# Search for the pressure that gives WSi2 (I4/mmm) the wanted lattice parameter a

Calculations with r2SCAN (VASP) were used to establish which pressure brings the lattice parameter a of WSi2 (I4/mmm) to 3.198 Å, with a tolerance of 0.005 Å. Runs are restricted to 0, 5, 10 and 15 GPa.

At 0 GPa, the initial value is 3.213 Å. It is known that pressure usually shortens the lattice parameters. With the current value too high, 10 GPa is chosen next and yields 3.167 Å. Next, 5 GPa is chosen as the available setting nearest to 3.3 GPa, where a straight line through the last two results meets the target. It gives 3.189 Å. Between the adjacent settings 0 GPa and 5 GPa the results enclose 3.198 Å without either lying within the tolerance. A linear estimate between them gives about 3.1 GPa. The closest of the computed results is 3.189 Å, obtained for 5 GPa.

The table below collects every run from the preceding text, in the order of execution.

```
pressure (GPa)  a (Å)
0               3.213
10              3.167
5               3.189
```